Among 10 crystals of space group R3, one with a band gap of 4.50 eV within 0.20 eV is sought. LAK calculations in VASP 6.6.1, one candidate at a time. Structures were relaxed beforehand with PBE. Each candidate with its mean atomic mass, known beforehand:

```
candidate   mean atomic mass (u)
NbAlCd2S6                   53.7
Li2TaNbS6                   48.0
Mg2HfSiO6                   35.1
AlInO3                      38.0
AlGaIn2O6                   42.2
NiAuSn2                    123.3
TaNbH2O6                    37.2
Sc3InO6                     34.6
ScAlGaInS6                  44.9
LuY3O6                      53.8
```

Among crystals of space group R3, those with a higher mean atomic mass have mostly had a smaller band gap in earlier results, which guides the search.

The first candidate, TaNbH2O6, gives 2.95 eV. Since the result falls short, the next pick has a lower mean atomic mass: Sc3InO6 at 34.6 u, yielding 4.63 eV. Close enough to 4.50 eV, so this is the crystal sought.